The search here runs through 14 films with (11-20) faces, looking for an ionisation energy of 5.4 eV within 0.1 eV. Each candidate is calculated in turn with RPBE+D3, using GPAW 26.7.0. These values rest on structures that had already been relaxed with a different method, PBEsol.

Each candidate's band gap has been calculated before, and the values are listed below.

| candidate | crystal structure | film | band gap (eV) |
|---|---|---|---|
| AlAs(11-20) | wurtzite | 8.0 Å | 1.717 |
| Ag2IBr(11-20) | R3m | 8.9 Å | 1.868 |
| GaP(11-20) | wurtzite | 7.7 Å | 1.865 |
| Sn(11-20) | R-3 | 7.0 Å, H-capped | 0.828 |
| GaInAsN(11-20) | P3m1 | 7.5 Å | 0.665 |
| GaInSbN(11-20) | P3m1 | 3.9 Å | 1.575 |
| Al2SbP(11-20) | P3m1 | 12.3 Å | 0.886 |
| SrCaF4(11-20) | R-3m | 4.0 Å | 5.731 |
| GaAlAs2(11-20) | R3m | 8.0 Å | 1.127 |
| KSr2AsI2(11-20) | P-6m2 | 9.0 Å | 0.801 |
| CdZnS2(11-20) | R3m | 7.9 Å | 2.142 |
| GaIn2Sb3(11-20) | P3m1 | 9.0 Å | 0.801 |
| CdSiCS(11-20) | P3m1 | 10.0 Å | 0.910 |
| SrPbF4(11-20) | R-3m | 8.3 Å | 4.861 |

For films with (11-20) faces, earlier calculations suggest that the ionisation energy is mostly higher when the band gap is larger. The choice of candidates follows that trend.

First up is GaIn2Sb3(11-20), with a result of 4.3 eV.

To bring the value up, a crystal with a larger band gap is chosen: CdZnS2(11-20), at 2.142 eV. It gives 6.0 eV.

A straight line through the last two results puts the target at a band gap of about 1.669 eV. Of the candidates left, AlAs(11-20) comes nearest (1.717 eV), and it gives 5.4 eV.

This is the crystal the search was looking for, found after three runs.